Pressure as a control on the volume per atom of Co2Ni2RuSi10 (R3m)

We ask at which pressure the volume per atom of Co2Ni2RuSi10 (R3m) reaches 12.873 Å³, within 0.040 Å³, and answer this with calculations using PBEsol in the unnamed code. We restrict the runs to 0, 3, 6 and 12 GPa, and no intermediate settings are computed.

The search starts at 0 GPa, where the result is 13.091 Å³.

The value so far is too high. Since pressure lowers the volume per atom, the search moves to 3 GPa, which gives 12.884 Å³.

This meets the target of 12.873 Å³ within the tolerance, so no further runs are needed.